The task is to find a strain along [001] under uniaxial stress for BaTe (rock salt). At that strain along [001] under uniaxial stress, the mean nearest-neighbour distance should be 3.5266 Å, within 0.0008 Å. Calculations with MACE-MPA-0 in MACE answer this. The settings at which a calculation may be performed are restricted to 0, +1.2, +2.4 and +3.6 %.

The first run is at +2.4 %. It gives 3.5312 Å.

The value is above the target. The direction is not yet known. A second run at 0 % gives 3.5413 Å.

The last two runs give a straight line. That line hits the target at roughly +3.5 %. So the next run is at +3.6 %. It yields 3.5263 Å.

This is within the tolerance. The search ends here.